Which of 12 crystals of space group P3m1 has a volume per atom of 31.2 Å³, within 0.9 Å³? The volume per atom is calculated with PBE in the unnamed code, one candidate at a time.

For each candidate, the mean atomic mass is available in advance, as shown below.

```
candidate,mean atomic mass (u)
Be2CdTe3,85.54
AlB3P4,22.91
HfAl2N3,45.75
Mg3Zn2O3,31.46
Rb3CuAu,103.38
BeTe2,88.07
Si5C19,15.36
PtICl,119.14
BeCd4Te,97.71
In3Sb2As,110.48
In3BiP2,102.56
ScAl7N8,21.62
```

For crystals of space group P3m1, a larger volume per atom has mostly been found together with a higher mean atomic mass in earlier results, and candidates are chosen on this basis.

A first calculation is made for BeTe2, giving 29.4 Å³. Since the result is too low, a higher mean atomic mass is required. The candidate In3BiP2 (102.56 u) gives 30.6 Å³. The target, 31.2 Å³, is met by this crystal, which is therefore the one sought.